Using LDA in CP2K, I compute the minimum direct gap of one candidate after another among 11 crystals that contain selenium until one is at 0.526 eV to within 0.040 eV. I used structures relaxed beforehand with PBE+D3(BJ). The mean atomic mass is already known for every candidate and is listed below.

```
candidate  structure  mean atomic mass (u)
Ga3SeS2         C2/m                 58.71
In4Se3S         P3m1                 91.03
MoTeSe          P3m1                100.84
GaInSeS           Pm                 73.89
Sb4Te4SeS         Cm                110.85
Sb2Se3          Pnma                 96.09
In2TeSe           Cm                109.05
Mo2SeS3          R3m                 61.18
MoSeS             Cm                 68.99
Bi4Te3Se3         Pm                145.56
MoSeS            R3m                 68.99
```

I go by a trend among crystals that contain selenium: a higher mean atomic mass usually comes with a smaller minimum direct gap.

First run: MoSeS (Cm), with a minimum direct gap of 1.361 eV. That is too high, so next is a crystal with a higher mean atomic mass: Sb4Te4SeS, at 110.85 u. It gives 0.263 eV. The linear estimate from the last two results is a mean atomic mass of about 100.82 u. The closest remaining candidate is MoTeSe, at 100.84 u, which gives 0.731 eV. By a straight line through the last two points, the target lies at a mean atomic mass of about 105.22 u. Of the candidates left, In2TeSe is closest with 109.05 u. It gives 0.504 eV. This is within tolerance, so the search ends here after four runs.